# Picking a crystal by its minimum direct gap from crystals that contain aluminium

We search 11 crystals that contain aluminium for one with a minimum direct gap of 1.2 eV, allowing 0.1 eV either way. Each candidate is calculated on its own, with PW91 in SIESTA.

Here is the volume per atom for each candidate, as found in earlier calculations:

| candidate | volume per atom (Å³) |
|---|---|
| Al2InAsP2 (P3m1) | 23.838 |
| AlGaInP3 (P3m1) | 23.028 |
| Al7Sb4P3 (R3m) | 26.311 |
| ScAlN2 (P3m1) | 12.616 |
| LiZnAlF6 (P312) | 10.482 |
| AlInO3 (P6_3/mmc) | 11.382 |
| AlSb (wurtzite) | 30.538 |
| AlBP2 (R3m) | 16.430 |
| AlGaO3 (R-3c) | 9.533 |
| AlBN2 (Cm) | 8.899 |
| Al4In2As5P (Cm) | 25.112 |

For crystals that contain aluminium, a larger volume per atom mostly goes with a smaller minimum direct gap, as earlier results show. That helps us decide which candidate to try.

1. For Al2InAsP2, the first one we try, the minimum direct gap is 1.5 eV.
2. The value is above the target. We move to a larger volume per atom and pick Al7Sb4P3, with 26.311 Å³, which gives 0.4 eV.
3. With a straight line through the last two results, the target should be at a volume per atom of about 24.512 Å³. Nearest to that among the rest is Al4In2As5P, at 25.112 Å³, which gives 1.1 eV.

This crystal meets the target of 1.2 eV, so no more candidates need to be checked. In total the search took three runs.